### A search of crystals that contain aluminium for a given longitudinal speed of sound

Goal: a longitudinal speed of sound of 9.04 km/s, within 0.10 km/s, among 10 crystals that contain aluminium. Candidates are run singly with PBEsol in VASP 6.6.1.

Earlier calculations give the mean nearest-neighbour distance for each candidate:

| candidate | structure | mean nearest-neighbour distance (Å) |
|---|---|---|
| TiAl3Cu | P3m1 | 2.5668 |
| AlGa4As4P | Imm2 | 2.4163 |
| Al6As5P | Pm | 2.4290 |
| YAlGe | I4_1md | 2.6378 |
| Ti3AlC | Pm-3m | 2.2421 |
| AlGa2N3 | P-3m1 | 2.0721 |
| AlNO4 | P2_1 | 1.4315 |
| Al3GaSb2As2 | R3m | 2.5176 |
| GaAlN2 | R-3m | 2.0546 |
| AlP | Pa-3 | 2.3302 |

Earlier results for crystals that contain aluminium mostly pair a larger mean nearest-neighbour distance with a lower longitudinal speed of sound. The next candidate is chosen on that basis.

First run: AlGa4As4P, giving 5.26 km/s.

To raise the value, GaAlN2 (mean nearest-neighbour distance 2.0546 Å, so smaller) is tried: 9.10 km/s.

With this result inside the tolerance, this crystal is the answer. The search ends.